Here the task is to find the biaxial strain in the (001) plane that brings the mean nearest-neighbour distance of MgTi2O4 (spinel) to 1.9985 Å, with a tolerance of 0.0009 Å. The runs are done with PET-OMat-S in UPET. My calculations are limited to the following settings: -2.4, -1.6, -0.8 and 0 %.

The first run, at 0 %, gives 2.0048 Å. The current result is too high. I use the fact that stretching a crystal usually moves its atoms apart, so -0.8 % is the natural next step. It gives 1.9989 Å. This is near enough to 1.9985 Å, and the search is finished.